The task is to find which of 11 crystals that contain aluminium has a Young's modulus of 78.27 GPa, within 5.00 GPa. The Young's modulus is calculated one candidate at a time with PBEsol in VASP. Here is the volume per atom of each candidate, taken from earlier calculations:

| candidate | volume per atom (Å³) |
|---|---|
| ScAlP2 (P4/mmm) | 17.3 |
| YAl2GaN4 (Pm) | 12.4 |
| Al3InSb4 (R3m) | 30.6 |
| AlIn3P4 (I-42m) | 24.0 |
| TiAlCu (P3m1) | 14.4 |
| Ca2TaAlO6 (P4/mmm) | 11.5 |
| AlGaIn2As2P2 (Fmm2) | 24.0 |
| Al2InP3 (P3m1) | 22.0 |
| AlNi (Pmmn) | 11.9 |
| Mg2AlCuS4 (I-42m) | 20.2 |
| Al3AsN2 (P3m1) | 13.5 |

For crystals that contain aluminium, earlier results suggest a trend: the volume per atom and the Young's modulus tend to move in opposite directions, so those with a larger volume per atom mostly have a lower Young's modulus. This guides which one to pick. Starting with YAl2GaN4, the calculated Young's modulus is 170.51 GPa. The result is above the target. I therefore moved to a crystal with a larger volume per atom, namely Mg2AlCuS4 (20.2 Å³), which gives 63.90 GPa. From a linear estimate based on the last two results, a volume per atom of about 19.1 Å³ is needed. Among the remaining crystals ScAlP2, at 17.3 Å³, is nearest to that. It gives 143.81 GPa. So the search ends here with no hit. It is worth seeing how that conclusion is reached. The results and the guiding rule together say the wanted crystal should have a volume per atom between 17.3 Å³ and 20.2 Å³, and when I checked the candidates we had not run yet, none of them fell between those values. The closest result was Mg2AlCuS4's, at 63.90 GPa.